## Finding the pressure at which BeSe (zinc blende) has the desired band gap

Calculations with PBE, run in VASP, are used to find the pressure that gives BeSe (zinc blende) a band gap of 2.584 eV within 0.010 eV. Runs may be made at 0, 3, 6 and 12 GPa. No other settings are possible.

A first run is made at 0 GPa. It gives 2.668 eV. The first value, obtained at the extreme setting, exceeds the target. Only one side is left open, and the next run, with 6 GPa, gives 2.511 eV. The last two runs, joined by a straight line, point to about 3.2 GPa. At 3 GPa, the nearest setting available, the result is 2.587 eV. The target is 2.584 eV, and this result falls within the tolerance. The search ends after three runs.

The following table gives every run described so far, in order of execution.

| pressure (GPa) | band gap (eV) |
|---|---|
| 0 | 2.668 |
| 6 | 2.511 |
| 3 | 2.587 |